## The strain along [100] under uniaxial stress that gives GaIn3Se4 (Pm) a chosen mean nearest-neighbour distance

Here, PET-OMat-S+D3(BJ) calculations in UPET locate the strain along [100] under uniaxial stress that gives GaIn3Se4 (Pm) a mean nearest-neighbour distance of 2.5829 Å to within 0.0007 Å. Only the settings -3.6, -2.4, -1.2 and 0 % are available for this search.

Starting at 0 %, the calculation gives 2.5916 Å. The current value is too high. It is known that stretching a crystal usually moves its atoms apart. This points the search to -2.4 %, and the run there gives 2.5825 Å. This lies within the tolerance, so the search stops here.